**Finding the pressure at which Nd2NiO4 (I4/mmm) reaches a target density**

The density of Nd2NiO4 (I4/mmm) should come to 7.472 g/cm³, within 0.030 g/cm³. Calculations in LAMMPS with rigid-ion Morse show at which pressure this happens. Runs are possible only at 0, 3, 6 and 9 GPa.

Starting at 0 GPa, the calculation returns 7.216 g/cm³. The value so far is too low. Since pressure raises the density, the next run uses 6 GPa. It gives 7.531 g/cm³. Since the results at 0 GPa and 6 GPa bracket the target, we try 3 GPa in between and get 7.380 g/cm³. No setting reaches 7.472 g/cm³ within the tolerance. 3 GPa and 6 GPa are neighbours, and their results bracket the target, but neither lies within the tolerance. The closest is 6 GPa, with 7.531 g/cm³. A straight line between the two results reaches 7.472 g/cm³ at about 4.8 GPa.